Which of these 10 crystals that contain copper has a formation energy of -1.59 eV/atom, within 0.08 eV/atom? The formation energy is calculated for one candidate at a time with r2SCAN in VASP 6.6.1. Earlier calculations give the mean nearest-neighbour distance for each candidate:

```json
[
  {"candidate": "GaInCu2O4", "structure": "P-3m1", "mean nearest-neighbour distance (Å)": 1.91},
  {"candidate": "MgCu5Se3S3", "structure": "P3m1", "mean nearest-neighbour distance (Å)": 2.28},
  {"candidate": "ScCdCuO3", "structure": "P3m1", "mean nearest-neighbour distance (Å)": 2.17},
  {"candidate": "Al3Cu3Ir2", "structure": "C2/m", "mean nearest-neighbour distance (Å)": 2.47},
  {"candidate": "Ni3Cu3Sn2", "structure": "Pm", "mean nearest-neighbour distance (Å)": 2.59},
  {"candidate": "YTi2CuO6", "structure": "Pmn2_1", "mean nearest-neighbour distance (Å)": 1.93},
  {"candidate": "TiCu", "structure": "WC type", "mean nearest-neighbour distance (Å)": 2.70},
  {"candidate": "Mg3Cu3Bi4", "structure": "P-43m", "mean nearest-neighbour distance (Å)": 2.75},
  {"candidate": "CuAsF4", "structure": "R-3m", "mean nearest-neighbour distance (Å)": 2.09},
  {"candidate": "Al2Ni2Cu3Ag3", "structure": "Pm", "mean nearest-neighbour distance (Å)": 2.55}
]
```

Among crystals that contain copper, a larger mean nearest-neighbour distance has mostly gone with a higher formation energy in earlier results. That guides the choice here.

1. For YTi2CuO6, the first candidate, the calculation gives -3.05 eV/atom.
2. That is below the target. A crystal with a larger mean nearest-neighbour distance should help, so MgCu5Se3S3 (2.28 Å) is next, giving -0.43 eV/atom.
3. The last result sits above the target. Next comes CuAsF4, with its smaller mean nearest-neighbour distance of 2.09 Å, and it gives -1.58 eV/atom.

This is the crystal we were looking for, so the search stops here.